**Finding the biaxial strain in the (0001) plane that gives Zn2TeS (P3m1) a chosen band gap**

The biaxial strain in the (0001) plane is varied until the band gap of Zn2TeS (P3m1) comes to 0.231 eV, within 0.005 eV. The runs use PBEsol in GPAW. A run can be set up at -3, -2, -1 and 0 %, but not at any other setting.

The first run, at 0 %, gives 0.255 eV. The first run used a setting at one end of the range, and its result was too high. Only settings on one side of it remain. The next run uses -1 % and gives 0.231 eV. This is within the tolerance. The search is complete.